At which biaxial strain in the (100) plane does the in-plane stress of FeCo (Amm2) reach -10.570 GPa, within 0.900 GPa? Calculations with EAM in LAMMPS can answer this. Runs were possible at a fixed set of settings only. These were -2.4, -1.2, +1.2 and +2.4 %.

We start at +1.2 %. The result is 3.940 GPa. The current value is too high. Here the physics helps, since more stretching needs more tensile stress. The next setting is therefore -2.4 %. It gives -9.982 GPa. This is close enough to the target of -10.570 GPa. The search stops after two runs.